## Finding the biaxial strain in the (0001) plane that gives Ga2SbP (R3m) a chosen volume per atom

The task here is to find the biaxial strain in the (0001) plane that brings the volume per atom of Ga2SbP (R3m) to 22.564 Å³, with a tolerance of 0.050 Å³. The answer comes from calculations with LDA using CP2K. Calculations are available only at the following settings: -3, -2, -1 and 0 %.

The first run, at 0 %, gives 23.645 Å³. The value so far is too high. Since stretching a crystal usually gives it more volume, the next setting should lie on the side this indicates, so we try -1 %. It gives 23.283 Å³.

A straight line through the last two runs reaches the target at about -3.0 %. The nearest available setting is -3 %, which gives 22.578 Å³. With this, the target of 22.564 Å³ is met within the tolerance, and the search is complete.